## Which of the crystals that contain germanium has the wanted transverse speed of sound

Our goal is a transverse speed of sound of 3.5 km/s, within 0.1 km/s, among 11 crystals that contain germanium. We run PET-OMAD-S in UPET on one candidate at a time. From earlier calculations we already know the mean nearest-neighbour distance of every candidate. The values are collected here:

\begin{tabular}{lrr}
\hline
candidate & structure & mean nearest-neighbour distance (Å) \\
\hline
SiGe4SnN8 & R3m & 1.9286 \\
Ge3PbSe4 & Pm-3m & 2.8670 \\
TiVSi2Ge2 & F222 & 2.5324 \\
Pd2SiGe & Pmc2\_1 & 2.4569 \\
SiGe & wurtzite & 2.3925 \\
BaGe2Sn & Cmcm & 2.9093 \\
TiTaSi3Ge & C2 & 2.5481 \\
Si3Ge7 & R3m & 2.4071 \\
Pt2Ge & I4/mmm & 2.5298 \\
Si7Ge3 & R3m & 2.3681 \\
Si3GeC2 & I-4m2 & 1.9930 \\
\hline
\end{tabular}

Within crystals that contain germanium, earlier results link the two properties. Crystals with a larger mean nearest-neighbour distance mostly have a lower transverse speed of sound, and we pick the next candidate with this in mind. The first candidate is Ge3PbSe4, and its transverse speed of sound comes out as 2.1 km/s. The value is below the target, so we go to a smaller mean nearest-neighbour distance. Pd2SiGe, with 2.4569 Å, gives 2.5 km/s. That is too low, so we move to a crystal with a smaller mean nearest-neighbour distance: Si7Ge3, at 2.3681 Å. It gives 3.7 km/s. A straight line through the last two results puts the target at a mean nearest-neighbour distance of about 2.3829 Å. Among the remaining candidates, SiGe comes nearest (2.3925 Å), and it gives 3.5 km/s. This is the crystal we were looking for, so the search stops here.